We searched for the biaxial strain in the (001) plane that brought the density of Ta3Pt5W2 (P4/mmm) to 20.25 g/cm³, within 0.03 g/cm³, using PET-OMAD-S calculations in UPET. The available settings were -2.25, -1.5, -0.75 and 0 %, and no runs were made at other values.

We started at −0.75 %, which gave 20.41 g/cm³. Because stretching a crystal usually lowers its density, a value that was too high pointed towards 0 %. The run at 0 % gave 20.23 g/cm³.

This was within the tolerance, and the search ended there. Interpolation between the runs placed the exact value of 20.25 g/cm³ at about −0.083 %.